Which biaxial strain in the (010) plane gives ZrTiO4 (Pmn2_1) an in-plane stress of −1.9 GPa, within 0.3 GPa? To find out, we calculate the in-plane stress with rigid-ion Morse in LAMMPS 22 Jul 2025 at several settings. We can carry out runs at -1.6, -0.8, +0.8 and +1.6 % and at no other settings.

The first run, at +1.6 %, gives 2.6 GPa.

So far the value is too high. Physics gives a clear hint here: more stretching needs more tensile stress. Following that hint, we move to +0.8 % and obtain 1.3 GPa.

Drawing a straight line through the last two results, we expect the target at roughly −1.17 %. We run at −0.8 %, the closest available setting, and obtain −1.4 GPa.

Since we are closer but not yet there, the next run goes further, to −1.6 %. It gives −2.8 GPa.

No available setting meets the tolerance. The neighbours −1.6 % and −0.8 % bracket −1.9 GPa, yet both miss it by too much. The best we can offer is −0.8 %, which gives −1.4 GPa. Interpolating linearly between them puts the target at roughly −1.09 %.